Using PBEsol in GPAW, we look for the biaxial strain in the (111) plane that brings the mean nearest-neighbour distance of CoGe (P2_13) to 2.3680 Å, allowing a tolerance of 0.0004 Å. Calculations are available only at the following settings: -0.75, 0, +0.75 and +1.5 %.

Starting at 0 %, the result is 2.3648 Å. The current value is too low, and the physics offers a clear guide here: stretching a crystal usually moves its atoms apart. Following this, the search turns to +1.5 %, where the value is 2.3688 Å.

Because the target falls between the results at 0 % and +1.5 %, the next choice is +0.75 %, lying in between, which returns 2.3679 Å. The value falls within the tolerance, and the search stops here, having used three runs.